**The mean nearest-neighbour distance of crystals that contain molybdenum and the choice of one crystal to match a target**

The target was a mean nearest-neighbour distance of 2.468 Å, with a tolerance of 0.030 Å, and the candidates were 12 crystals that contain molybdenum. Each run used PBEsol in VASP and covered a single candidate.

We already had the mean atomic mass for all candidates, as shown in the table.

```
candidate  structure  mean atomic mass (u)
Ru2MoB4         Immm                    49
Cr4MoN5        P-6m2                    37
WMoO6          Fm-3m                    47
HfNbW2Mo4     P4/mmm                   128
Ta2NbMo3      P4/mmm                   124
Cr2Mo5          Fmmm                    83
TaMoSi3Ge       Amm2                    72
Mn2MoSi      Heusler                    58
CoNiMo          P3m1                    71
Nb6MoN7         R-3m                    54
NbMoN2           P-6                    54
ScTlMo2O8      P-3m1                    47
```

Among crystals that contain molybdenum, earlier results showed that the mean nearest-neighbour distance was mostly larger where the mean atomic mass was higher. The search followed this trend. The first candidate was Cr2Mo5, whose mean nearest-neighbour distance came out as 2.585 Å. Being too high, the result led to the choice of TaMoSi3Ge, a crystal with a lower mean atomic mass of 72 u, which yielded 2.651 Å. The rule of thumb failed for TaMoSi3Ge, whose result moved away from the target. Since mean atomic mass evidently did not settle the matter alone, we carried on. Being too high, the result led to the choice of Nb6MoN7, a crystal with a lower mean atomic mass of 54 u, which yielded 2.179 Å. Drawing a straight line through the last two results, we estimated that the target lay at a mean atomic mass of about 65 u. The closest remaining candidate was CoNiMo (71 u), which gave 2.505 Å. Since the last result was too high, a candidate with a lower mean atomic mass was taken. For Mn2MoSi (58 u), 2.478 Å was obtained. The result was within the tolerance of the target, which identified this crystal as the one sought.